**The biaxial strain in the (010) plane at which TiSiN2O (Cc) reaches a chosen mean nearest-neighbour distance**

The question was at which biaxial strain in the (010) plane the mean nearest-neighbour distance of TiSiN2O (Cc) comes to 1.7168 Å, within 0.0008 Å. I answered it by calculations with r2SCAN in VASP. Please keep in mind that the runs are restricted to -1.2, 0, +1.2 and +2.4 %.

At -1.2 %, the first calculation gave 1.7023 Å. With the result too low, I relied on the fact that stretching a crystal usually moves its atoms apart. That points towards 0 %, which gave 1.7065 Å. A linear estimate based on the last two runs gives about +2.9 %, so I took the nearest available setting, +2.4 %. It gave 1.7173 Å. As this is within the tolerance, no further runs were needed. The search took three runs in total.